**Searching crystals of space group Cm for a target minimum optical phonon frequency**

Which of 17 crystals of space group Cm has a minimum optical phonon frequency of 93.76 cm⁻¹, within 4.00 cm⁻¹? We calculate the minimum optical phonon frequency for one candidate at a time, with MACE-MPA-0+D3(BJ) in MACE. The mean atomic mass needs no new calculation. The table shows it for each candidate.

```
candidate,mean atomic mass (u)
YSc4In2N7,43
ZnSn5O6,63
MgZnCdO3,42
LiSbSe2,72
MgCd2HgTe4,120
LuAl2InO6,44
Mo3Te2S4,75
Sc3Al4GaN8,27
HfTi2Pb3O9,69
Mo3SeS5,59
BeSnS2,48
AlB3PN3,17
Ag2HgSiTe3Se,113
CdSn5O6,67
Pt2SnSe3S3,94
Mg2Zn3CdO6,38
KLaC2O6,30
```

We draw on earlier results for crystals of space group Cm. In these, a higher mean atomic mass mostly means a lower minimum optical phonon frequency. That steers the choice.

1. First we calculate MgCd2HgTe4. We get 20.14 cm⁻¹.
2. The result lies below the target. The next candidate needs a lower mean atomic mass. We take Mo3SeS5 (59 u) and get 148.38 cm⁻¹.
3. A straight line through the last two results puts the target at a mean atomic mass of about 85 u. Pt2SnSe3S3 comes nearest among those left, with 94 u. It gives 58.72 cm⁻¹.
4. Fit a straight line to the last two results. The target sits at a mean atomic mass of about 80 u. Mo3Te2S4, with 75 u, is the best match left and yields 95.65 cm⁻¹.

This crystal meets the target. No further calculation is needed.